The search covers 9 films with (010) faces that contain bismuth. The goal is a work function of 3.26 eV within 0.05 eV, calculated for each candidate in turn with PBEsol in VASP 6.6.1.

For each candidate we already know the mean nearest-neighbour distance from previous calculations, as the table shows.

| candidate | crystal structure | film | mean nearest-neighbour distance (Å) |
|---|---|---|---|
| GaNiIrBi(010) | Pmn2_1 | 10.5 Å | 2.4866 |
| Tl2BiSbSe4(010) | C2/m | 10.5 Å | 2.8740 |
| CaBi2(010) | Cmcm | 8.4 Å | 3.2499 |
| Mg2Bi(010) | Amm2 | 5.3 Å | 3.0170 |
| AuPdSn4Bi4(010) | – | 12 Å, Bi at the surface | 2.8313 |
| Al3InBi3As(010) | Cm | 6.6 Å | 2.6387 |
| Bi3SbTe3Se3(010) | Cm | 6.3 Å | 2.7637 |
| InAgBi(010) | Imm2 | 8.4 Å | 2.9392 |
| Bi2Sb2Te5Se(010) | Cm | 6.4 Å | 2.8576 |

We pick candidates with a simple rule that holds for films with (010) faces that contain bismuth: a larger mean nearest-neighbour distance usually comes with a smaller work function.

1. AuPdSn4Bi4(010) comes first, with a work function of 3.98 eV.
2. Too high, so you choose Mg2Bi(010), whose mean nearest-neighbour distance is larger at 3.0170 Å. The calculation gives 3.26 eV.

The value is close enough to 3.26 eV, so this crystal is the answer.